The problem is to find the strain along [010] under uniaxial stress at which the mean nearest-neighbour distance of ZrTiSe4 (P2/m) reaches 2.592 Å, within 0.001 Å. Calculations with vdW-DF3-opt2 in Quantum ESPRESSO are used to answer it. The search is restricted to the settings at which runs can be performed, namely -3, -2, -1 and 0 %.

A first calculation at -2 % gives a value of 2.588 Å. As the value found so far is too low and stretching a crystal usually moves its atoms apart, the search continues with -1 %. The result at this setting is 2.591 Å. This lies within the tolerance of the target, and the search ends here after two runs.